# Finding the share of Ge replaced by Pb at which GeSe (R-3m) has a desired density

Calculations with rVV10 in VASP 6.6.1 were used to locate the share of Ge replaced by Pb at which the density of GeSe (R-3m) came to 5.292 g/cm³, within 0.100 g/cm³. Only the settings 0, 25, 50, 75 and 100 % were available for the calculations.

The starting point was 100 %, with a result of 7.271 g/cm³. An extreme setting was used first, and its result was too high. This left settings on one side only. Of these, 50 % was calculated next, with a result of 6.279 g/cm³.

A linear estimate from the last two runs placed the target near 0 %. The run at 0 %, the closest available setting, yielded 4.976 g/cm³. The target lay between the results at 0 % and 50 %, so the next run was made at 25 %, between them. It gave 5.610 g/cm³. No setting satisfied the tolerance. The target of 5.292 g/cm³ fell between the results for 0 % and 25 %, which are neighbours among the available settings. 0 % gave the nearest value, 4.976 g/cm³. A straight-line interpolation between the two results reached the target at about 12 %.